### Biaxial strain in the (111) plane that gives ScRu (CsCl type) the wanted volume per atom

Calculations with LDA in SIESTA 5.4.2 are used to find a suitable biaxial strain in the (111) plane for ScRu (CsCl type). The target is a volume per atom of 15.937 Å³. The tolerance is 0.020 Å³. Calculations are restricted to the settings 0, +1, +2 and +3 %.

Run one uses 0 %. It yields 15.510 Å³. The value so far is too low. Since stretching a crystal usually gives it more volume, the next setting is taken from the side this points to. That setting is +1 %. It gives 15.641 Å³. The last two results define a straight line. This line meets the target at about +3.3 %. The next run uses the nearest setting, +3 %, and gives 15.946 Å³. The result is close enough to the target. The search finishes after three runs.